Target: a mean nearest-neighbour distance of 1.9036 Å for AlGaO3 (R3), within 0.0020 Å. I vary the biaxial strain in the (0001) plane and calculate with PBEsol, using Quantum ESPRESSO 7.5. Runs are possible at 0, +1, +2 and +3 % only.

The first run, at 0 %, gives 1.8819 Å. The value so far is too low. Since stretching a crystal usually moves its atoms apart, I moved to +1 %, which gave 1.8922 Å. A linear estimate gives about +2.1 %. I take +2 %, the nearest setting, and get 1.9028 Å. This result is within the tolerance, so no further runs are needed.